### Setting the density of Zr4Ti3N7 (C2/m) through the biaxial strain in the (001) plane

At what biaxial strain in the (001) plane does the density of Zr4Ti3N7 (C2/m) come to 6.591 g/cm³, within 0.010 g/cm³? The runs below, done with MACE-MPA-0 in MACE, answer this. I should say that runs are possible at -2, -1, 0, +1 and +2 % and at nothing in between.

The first setting tried was 0 %, and it gave 6.446 g/cm³. The value so far is too low. Since stretching a crystal usually lowers its density, the next setting belongs on the side that corrects this, so I tried -2 %, which gives 6.596 g/cm³. This result is close enough to 6.591 g/cm³, so no further runs are needed. The search took two runs in total.